# K4ZnP2 (C222_1): determination of the biaxial strain in the (001) plane that yields a target density

This section describes a search for the biaxial strain in the (001) plane that brings the density of K4ZnP2 (C222_1) to 2.01 g/cm³, with a tolerance of 0.01 g/cm³. All runs use r2SCAN in VASP 6.6.1. No setting other than 0, +1.5, +3 and +4.5 % can be used in a run.

The first run is made at 0 % and gives 2.14 g/cm³. The next setting is +1.5 %, since the value so far is too high and stretching a crystal usually lowers its density. The run with +1.5 % returns 2.10 g/cm³. The last two runs are joined by a straight line, which meets the target at roughly +4.9 %. A run at +4.5 %, the nearest available setting, yields 2.01 g/cm³. The target is thereby met within the tolerance, so no further runs are made.

For reference, all runs are tabulated below in order of execution.

```
strain (%)  density (g/cm³)
0                      2.14
1.5                    2.10
4.5                    2.01
```